We searched 13 crystals that contain calcium for a crystal whose band gap equals 1.95 eV to within 0.20 eV, calculating one candidate at a time with LDA (VWN) in FLEUR MaX-R8.1. All crystal structures had been relaxed with PBE before these calculations. For all candidates, the mean atomic mass had been determined previously. The values are listed below.

```
candidate,structure,mean atomic mass (u)
Ba2CaCl6,I4/mmm,59
CaTiO3,cubic perovskite,27
CaMgO2,P4/mmm,24
Ca2ZrSnO6,P4/mmm,39
CaIrS3,Cmcm,66
Ca2ZnCdS4,P4/mmm,48
Ca2CdGe,Fmmm,66
Ca6BiSbN2,Fm-3m,60
CaSe,rock salt,60
Ca2SnO4,Pbam,38
Ca3PbF8,Cmmm,40
CaGa4,I4/mmm,64
SrCaBr2Cl2,R3m,60
```

For crystals that contain calcium, previous results indicated that a higher mean atomic mass was mostly accompanied by a smaller band gap. This trend was used to choose the next candidate.

For CaGa4, the first crystal calculated, the result was 0.00 eV. As the last result was too low, the search moved to a lower mean atomic mass and took Ca2ZnCdS4 (48 u), giving 0.00 eV. The value was below the target. A crystal with a lower mean atomic mass, CaTiO3 at 27 u, was calculated next and yielded 1.77 eV. This crystal was therefore the one sought, and the search ended.